### Reaching a chosen effective electron mass in MgPb4Se4S (I4mm) by adjusting the biaxial strain in the (110) plane

The target is an effective electron mass of 0.29 mₑ (within 0.01 mₑ) for MgPb4Se4S (I4mm). Calculations with PBE in VASP locate the required biaxial strain in the (110) plane. Within this study, simulations are restricted to 0, +0.8, +1.6 and +2.4 %.

Initially, at 0 %, the value is 0.24 mₑ. An initial calculation at the limit of the range gave a value below the target. Only settings in one direction are therefore left, and +0.8 % follows with 0.26 mₑ. The last step went the right way but not far enough, so +1.6 % is next. It gives 0.29 mₑ. Agreement with the target of 0.29 mₑ is within the tolerance, which concludes the search after three runs.